### Search over share of W replaced by Ta for a wanted formation energy of HfWN2 (P-6)

At which share of W replaced by Ta does the formation energy of HfWN2 (P-6) come to -1.041 eV/atom, within 0.020 eV/atom? Calculations with PBE, run in VASP 6.6.1, are used to settle this. Runs are possible only at the following settings: 0, 33.3, 66.7 and 100 %.

The search begins at 0 %, where the calculation gives -0.895 eV/atom. With the starting setting at the edge of what is available and its result above the target, the search can only proceed in one direction. It moves to 66.7 %, where the calculation returns -1.201 eV/atom.

Drawing a straight line through the two most recent results puts the target near 32 %, so the next run uses the closest available setting, 33.3 %, and obtains -1.055 eV/atom. With this, the target of -1.041 eV/atom is met within the tolerance, and no further runs are needed.